Let us ask at what thickness of a film with (11-20) faces the band gap of MgZnO2 (R3m) equals 1.844 eV, allowing a tolerance of 0.008 eV. The answer comes from calculations with PBE, made in VASP 6.6.1. We are restricted to the settings 4.9, 6.5, 8.2 and 9.8 Å, since these are the only ones for which calculations can be run.

A first calculation at 4.9 Å yields 2.012 eV. The first run used a setting at one end of the available range, and its value came out too high. Only the settings on one side of it therefore remain, and the next is 8.2 Å, which gives 1.889 eV. The direction was right but the distance too small. The next run, at 9.8 Å, gives 1.845 eV. This lies within the tolerance of the target, so the search ends after three runs.